### The volume per atom of Si4Ge2SnC3 (R3m) as a function of pressure

We look for the pressure that brings the volume per atom of Si4Ge2SnC3 (R3m) to 14.53 Å³, to within 0.04 Å³, calculating with LDA in VASP. Only the settings 0, 2, 4, 6 and 8 GPa were available for the calculations.

Our first run is at 2 GPa, and it comes out at 14.76 Å³.

The value so far is too high. Since pressure lowers the volume per atom, the next setting should lie on the side that corrects this, so we try 4 GPa, which gives 14.55 Å³.

Since the result now agrees with the target within the tolerance, no further runs are needed.